**Search over pressure for a chosen change in volume per atom of InSbS4 (Cmmm)**

Runs with PET-OMAD-S in UPET are used to find the pressure at which InSbS4 (Cmmm) reaches a change in volume per atom of −5.63 %. A deviation of up to 0.30 % is accepted. Calculations are available only at 2, 4, 6 and 8 GPa.

The starting point is 8 GPa. There the value is −9.75 %. A value that is too low came from the first run. That run used a setting at the end of the range. The remaining candidates all lie on one side. 6 GPa comes next. The result is −7.87 %. A straight line through the last two runs reaches the target at about 3.6 GPa. The nearest available setting is 4 GPa. It gives −5.71 %. This is within the tolerance. The search ends here.

For reference, the following table gives every run in the order in which it was made.

| pressure (GPa) | change in volume (%) |
|---|---|
| 8 | −9.75 |
| 6 | −7.87 |
| 4 | −5.71 |